The lattice parameter c of AuBiCl4 (Cmmm) as we varied the pressure

What we set out to find was the pressure that brought the lattice parameter c of AuBiCl4 (Cmmm) to 4.0121 Å within 0.0050 Å, using PBE+D3(BJ) calculations in Quantum ESPRESSO. Only the settings 0, 1.5, 3 and 6 GPa are admissible for the calculations.

To begin with we ran at 6 GPa, and the result was 3.9096 Å. At this point the value was too low. We knew that pressure usually shortens the lattice parameters, so we moved to 3 GPa, which gave 3.9631 Å.

From the last two runs, a linear estimate gave about 0.3 GPa. We could not run exactly there, so we took 0 GPa and got 4.0096 Å. That landed within the tolerance, which ended the search.